### The pressure at which AlGaIn2S6 (P-6m2) reaches a chosen lattice parameter a

The question is which pressure gives AlGaIn2S6 (P-6m2) a lattice parameter a of 3.9177 Å, to within 0.0020 Å, and it is answered by PET-MAD-S 1.6+D3(BJ) calculations in UPET. Calculations are available only at 0, 1, 2 and 3 GPa, so the answer has to be chosen from among these settings.

The search opens with a run at 0 GPa, which gives 3.9334 Å.

As the value we have is too high, we use the fact that pressure usually shortens the lattice parameters to decide where to go next. This points to 1 GPa, for which the calculation gives 3.9185 Å. This meets the target of 3.9177 Å within the tolerance, which ends the search.